We want the c-axis Drude plasma energy of Ag (fcc) to be 9.352 eV, within 0.004 eV, and vary the biaxial strain in the (001) plane to get there. The calculations use r2SCAN in the unnamed plane-wave code. The available settings are -1.5, -0.75, +0.75 and +1.5 %. Runs at other values are not possible.

A first calculation at +0.75 % gives 9.327 eV. The value is below the target. With a single point the direction is not yet known, so we try -0.75 % next and get 9.354 eV. With this, the target 9.352 eV is met within the tolerance. The search is complete. For exactly 9.352 eV, interpolation between the runs suggests a setting of about -0.639 %.